For Sr3P4 (Fdd2), the strain along [001] under uniaxial stress is sought that brings the volume per atom to 25.05 Å³, within 0.03 Å³, using PET-OMAD-S calculations in UPET 0.3.1. No setting other than 0, +1.5, +3 and +4.5 % can be run.

The first run, at +3 %, gives 25.47 Å³. So far the result is too high. Because stretching a crystal usually gives it more volume, the search moves to +1.5 %. The result there is 25.26 Å³. A straight line through the two latest results meets the target near 0.0 %, so the next run uses 0 % and gives 25.05 Å³. That result meets the target of 25.05 Å³ within the tolerance. The search stops after three runs.